# Which of the crystals that contain magnesium comes closest to a target bulk modulus

Which of these 13 crystals that contain magnesium has a bulk modulus of 20 GPa, give or take 4 GPa? One candidate at a time, PBE calculations in VASP 6.6.1 answer that. Based on earlier calculations, the candidates have the following mean nearest-neighbour distance:

| candidate | mean nearest-neighbour distance (Å) |
|---|---|
| Mg4HfSiO8 (C2/m) | 1.913 |
| MgCd2Se2S (Imm2) | 2.555 |
| MgZnSe2 (P3m1) | 2.513 |
| Mg2AsCl (R3m) | 2.550 |
| Mg3ZnSe4 (P-43m) | 2.538 |
| MgSnN2 (R3m) | 2.065 |
| K2Mg2BiSb (P4mm) | 3.204 |
| MgGeO3 (Cm) | 1.847 |
| Mg3Se2S (I-4m2) | 2.536 |
| Mg2ZnCdO4 (Amm2) | 2.006 |
| Mg4TiN4 (P-43m) | 2.084 |
| MgPb3Se4 (R-3m) | 2.992 |
| MgCd2HgSe4 (Pmm2) | 2.645 |

Earlier results for crystals that contain magnesium show that those with a larger mean nearest-neighbour distance mostly have a lower bulk modulus, which helps guide the choice.

1. The first candidate is MgSnN2, and its bulk modulus comes out as 114 GPa.
2. Too high. Moving to a larger mean nearest-neighbour distance, the next candidate is MgPb3Se4 at 2.992 Å, giving 50 GPa.
3. That is too high, so a crystal with a larger mean nearest-neighbour distance comes next: K2Mg2BiSb, whose mean nearest-neighbour distance is 3.204 Å. It gives 21 GPa.

It falls within the tolerance, so the crystal has been found.